# Crystals that contain arsenic: search by transverse speed of sound

Among 10 crystals that contain arsenic, we look for a transverse speed of sound of 1.815 km/s, within 0.070 km/s. One candidate at a time, PET-OMat-S calculations in UPET give the transverse speed of sound.

The known mean atomic mass of every candidate appears in the following table.

```
candidate   structure  mean atomic mass (u)
AlIn3Sb3As        R3m                101.46
Ga5As2P3          R3m                 59.14
TaNb5As3P3         Cm                 80.26
HfTiCuAs3        Pmm2                 85.78
Al3As2P          Imm2                 43.63
In5SbAs3P         R3m                 95.16
Al5GaAs3P3       Pmm2                 43.53
Al2BAsN4           Pm                 24.47
Au4AsP5            Cm                101.77
GaIn3BiAs3       Amm2                105.99
```

For crystals that contain arsenic, earlier results link a higher mean atomic mass to a lower transverse speed of sound in most cases, and we pick candidates accordingly. Our first calculation, for AlIn3Sb3As, yields 2.068 km/s. The result is too high. Next comes GaIn3BiAs3, whose mean atomic mass is higher at 105.99 u, and it yields 1.822 km/s. The search therefore ends with this crystal as the one we are looking for.